# The volume per atom of PdIrGe (P4/nmm) as a function of biaxial strain in the (100) plane

At which biaxial strain in the (100) plane does the volume per atom of PdIrGe (P4/nmm) reach 15.49 Å³, within 0.02 Å³? This is answered here by calculations with PET-OMAD-S in UPET. For reference, the available settings are -1, 0, +1 and +2 %, and no others.

The search starts at +2 %, with a result of 15.57 Å³.

A value that is too high calls for a change of setting, and stretching a crystal usually gives it more volume. The next choice is 0 %, with a result of 15.37 Å³.

A linear estimate based on the two most recent runs points to about +1.2 %. Running at the nearest setting, +1 %, gives 15.48 Å³.

The result meets the target within the tolerance, which ends the search after three runs.